Target: a maximum zone-centre phonon frequency without LO shift of 235.38 cm⁻¹ ± 1.00 cm⁻¹ for ZnCd2Cl6 (single layer). The setting varied is biaxial strain in its plane, and each run is an LDA calculation in GPAW. The available settings are limited to 0, +1.2, +2.4 and +3.6 %.

The first run, at +1.2 %, gives 248.76 cm⁻¹.

Too high so far. To establish the direction, a second point is taken at +2.4 %, which yields 241.91 cm⁻¹.

On a straight-line estimate the target falls at about +3.5 %, so the next run is at the nearest setting, +3.6 %. It gives 235.12 cm⁻¹.

The value is accepted, being within the tolerance, and the search ends.

All of the runs described above are given in the following table, in the order in which they were made.

| strain (%) | max. phonon at Γ, no LO shift (cm⁻¹) |
|---|---|
| 1.2 | 248.76 |
| 2.4 | 241.91 |
| 3.6 | 235.12 |